**Searching crystals that contain ruthenium for a target formation energy**

To determine which of 11 crystals that contain ruthenium has a formation energy of 0.51 eV/atom (tolerance 0.07 eV/atom), successive PBE calculations were performed in CP2K, one candidate at a time.

The mean nearest-neighbour distance of each candidate, as obtained in earlier calculations, appears in the table below.

```json
[
  {"candidate": "Al2Ru", "structure": "Fddd", "mean nearest-neighbour distance (Å)": 2.5891},
  {"candidate": "Al6CoNiRu", "structure": "P3m1", "mean nearest-neighbour distance (Å)": 2.4564},
  {"candidate": "Ni2PdPtRu2Si3", "structure": "Amm2", "mean nearest-neighbour distance (Å)": 2.3329},
  {"candidate": "ZrRuPb2O6", "structure": "Pmm2", "mean nearest-neighbour distance (Å)": 2.1147},
  {"candidate": "RuWO4", "structure": "Cmmm", "mean nearest-neighbour distance (Å)": 1.9656},
  {"candidate": "NiRuSi", "structure": "half-Heusler", "mean nearest-neighbour distance (Å)": 2.3909},
  {"candidate": "CoNiRuSi6", "structure": "P3m1", "mean nearest-neighbour distance (Å)": 2.3370},
  {"candidate": "CuRu", "structure": "WC type", "mean nearest-neighbour distance (Å)": 2.6446},
  {"candidate": "Ti2RuMo", "structure": "P2/m", "mean nearest-neighbour distance (Å)": 2.6130},
  {"candidate": "Ir3Ru2Si10", "structure": "I4/mmm", "mean nearest-neighbour distance (Å)": 2.4715},
  {"candidate": "RuRe", "structure": "CsCl type", "mean nearest-neighbour distance (Å)": 2.6720}
]
```

Earlier data for crystals that contain ruthenium suggest that the mean nearest-neighbour distance and the formation energy vary together: where the mean nearest-neighbour distance is larger, the formation energy is mostly higher as well. The choice of candidates followed this pattern. The first candidate, RuWO4, gave a formation energy of -1.54 eV/atom. With the result below the target, the search moved to CuRu, whose mean nearest-neighbour distance is larger at 2.6446 Å, and obtained 0.33 eV/atom. To raise the value, a candidate with a larger mean nearest-neighbour distance was selected. RuRe, with 2.6720 Å, gave 0.56 eV/atom. This crystal thus satisfies the target of 0.51 eV/atom and concludes the search.